The task: find the pressure at which GeSnO2 (Cmc2_1) has a minimum direct gap of 1.98 eV, to within 0.01 eV. Each run is a rev-vdW-DF2 calculation in VASP. Keep in mind that runs can be done at 0, 1, 2 and 4 GPa and nowhere in between.

The search begins at 0 GPa, which gives 2.15 eV. The first result, taken at an end of the range, was too high. That leaves settings on one side only, so we go on with 1 GPa, which yields 2.07 eV.

From the last two runs, a linear estimate puts the target at about 2.1 GPa. At 2 GPa, the nearest available setting, the result is 1.98 eV. That is close enough to 1.98 eV, so we stop.

Here are all the runs from this text, in the order they were carried out.

```
pressure (GPa)  minimum direct gap (eV)
0                                  2.15
1                                  2.07
2                                  1.98
```